Here the task is to pick, out of 12 crystals that contain scandium, one whose minimum direct gap is 0.913 eV, within 0.100 eV. Each candidate is run separately with PBE in Quantum ESPRESSO.

Based on earlier calculations, the candidates have the following formation energy:

```json
[
  {"candidate": "Sc2AlN3 (I4/mmm)", "formation energy (eV/atom)": -1.573},
  {"candidate": "ScTi2AuO6 (I-42m)", "formation energy (eV/atom)": -2.387},
  {"candidate": "ScInN2 (Pna2_1)", "formation energy (eV/atom)": -0.785},
  {"candidate": "Y2Sc4GaN7 (R3m)", "formation energy (eV/atom)": -1.531},
  {"candidate": "LaScO3 (P3m1)", "formation energy (eV/atom)": -3.309},
  {"candidate": "ScGa6InN8 (R-3m)", "formation energy (eV/atom)": -0.156},
  {"candidate": "ScAsO4 (I-4)", "formation energy (eV/atom)": -2.119},
  {"candidate": "ScBiO3 (R3c)", "formation energy (eV/atom)": -2.353},
  {"candidate": "ScTaPd2Si2 (R3m)", "formation energy (eV/atom)": -0.577},
  {"candidate": "LaYSc2O6 (Pm)", "formation energy (eV/atom)": -3.408},
  {"candidate": "ScAl2InN4 (I-4)", "formation energy (eV/atom)": -1.028},
  {"candidate": "ScAl2BiO6 (P-3m1)", "formation energy (eV/atom)": -2.546}
]
```

For crystals that contain scandium, earlier results suggest that a higher formation energy usually comes with a smaller minimum direct gap, so the choice follows that trend.

Starting with ScAl2InN4, the result is 2.667 eV.

That is too high, so a crystal with a higher formation energy comes next: ScGa6InN8, whose formation energy is -0.156 eV/atom. It gives 0.888 eV.

This crystal matches 0.913 eV within tolerance, which ends the search.